One candidate at a time, the mean nearest-neighbour distance is calculated with MACE-MPA-0 in MACE until one of 12 crystals that contain titanium gives 2.55 Å within 0.03 Å.

Known in advance for all candidates: the mean atomic mass.

```
candidate     structure  mean atomic mass (u)
ZrHfTi2Si4           Pm                  59.7
TiNbV2O8           C2/m                  30.9
TiFe          CsCl type                  51.9
TiCdNi            P-62m                  73.0
ZrTiVN3            P3m1                  38.7
TiCo4W             R-3m                  77.9
Zr2TiNbSi2C2       Pmm2                  50.4
TiSiCO6              P2                  20.4
TiNb               Pmmn                  70.4
KYTi2O6          P4/mmm                  32.0
HfTiV2O8             P2                  38.0
Ti2V2CN            C2/m                  37.3
```

The choice of candidate relies on earlier results for crystals that contain titanium, in which a higher mean atomic mass mostly came with a larger mean nearest-neighbour distance.

First run on TiSiCO6: 1.51 Å.

Being below the target, this result points to a crystal with a higher mean atomic mass. TiCdNi, whose mean atomic mass is 73.0 u, gives 2.66 Å.

Straight-line estimate: mean atomic mass 68.0 u. Next: TiNb, at 70.4 u. Result 2.71 Å.

Contrary to the expected trend, TiNb ends up further from the target. The mean atomic mass does not account for everything. Since the value is above the target, ZrHfTi2Si4 follows, with its lower mean atomic mass of 59.7 u. It gives 2.52 Å.

That matches the target within tolerance. The search ends with this crystal.